# Searching crystals that contain hydrogen for a given minimum direct gap

The aim is to find, among 12 crystals that contain hydrogen, one with a minimum direct gap of 5.264 eV (tolerance 0.100 eV). Each candidate is calculated in turn with r2SCAN+D3(BJ) in GPAW 26.7.0.

The table lists the mean nearest-neighbour distance for each candidate, from previous calculations.

| candidate | structure | mean nearest-neighbour distance (Å) |
|---|---|---|
| RbH | rock salt | 2.962 |
| ScHO2 | Cmc2_1 | 1.532 |
| NaHF2 | R-3m | 1.422 |
| ScH4NF4 | I4/mcm | 1.504 |
| PbH9C3I | P2_1/m | 1.308 |
| TeH3CCl3 | P2_1/c | 1.746 |
| ScHO2 | Pnma | 1.447 |
| LiH | rock salt | 1.983 |
| K2CdH2Br2 | P4/mmm | 2.577 |
| H2S | P4_2nm | 1.356 |
| Rb2CaH2Cl2 | P4/mmm | 2.673 |
| HBr | Cmc2_1 | 1.460 |

Earlier results for crystals that contain hydrogen show that those with a larger mean nearest-neighbour distance mostly have a smaller minimum direct gap. That guides the choice here.

1. First candidate: ScHO2 (Cmc2_1), with a minimum direct gap of 5.027 eV.
2. Too low, so next a crystal with a smaller mean nearest-neighbour distance: ScHO2 (Pnma) (1.447 Å), which gives 5.304 eV.

That is close enough to 5.264 eV to be within the tolerance, so this crystal is the one sought.